This entry determines the pressure at which the mean nearest-neighbour distance of WSiO5 (I4mm) reaches 1.670 Å, within 0.003 Å, using PBEsol calculations in VASP. Calculations are available only at the following settings: 0, 5, 10, 15 and 20 GPa.

At 0 GPa, the starting point, the result is 1.718 Å. The value so far is too high. Since pressure usually brings the atoms closer together, the next setting is 10 GPa, on the side this points to. It gives 1.684 Å. A straight line through the last two runs reaches the target at about 14.1 GPa. The nearest available setting is 15 GPa, which gives 1.670 Å. Here the result is close enough to 1.670 Å to fall within the tolerance, which ends the search.